Finding the pressure that gives AlRh (CsCl type) a chosen volume per atom

At which pressure does the volume per atom of AlRh (CsCl type) reach 13.068 Å³, within 0.020 Å³? This section answers the question with rev-vdW-DF2 calculations in CP2K 2026.2. The runs can only be made at the following settings: 0, 1.5, 3, 4.5 and 6 GPa.

As a starting point, we take 4.5 GPa. The result is 13.164 Å³.

At this point the value is too high. It is known that pressure lowers the volume per atom, so the search moves to 6 GPa. The result there is 13.075 Å³.

Since this is close enough to 13.068 Å³, the search is complete.